At which biaxial strain in the (0001) plane does the strain normal to the plane of TiAg3 (P6_3/mmc) come to −0.667 %, within 0.100 %? To answer this, MACE-MPA-0 calculations are run in MACE at several settings. Runs are available only at the following settings: -2, -1, +1 and +2 %.

At +2 %, the first calculation gives −1.246 %. Because a crystal that is stretched in a plane usually gets thinner across it, and the value so far is too low, the workflow moves to −1 %. This run gives 0.626 %. A straight line through the last two runs reaches the target at about +1.1 %. The nearest available setting is +1 %, which gives −0.621 %. This value matches −0.667 % within the tolerance, which ends the search.

The table below lists every run described above, in the order in which it was made.

| strain (%) | normal strain (%) |
|---|---|
| 2 | −1.246 |
| −1 | 0.626 |
| 1 | −0.621 |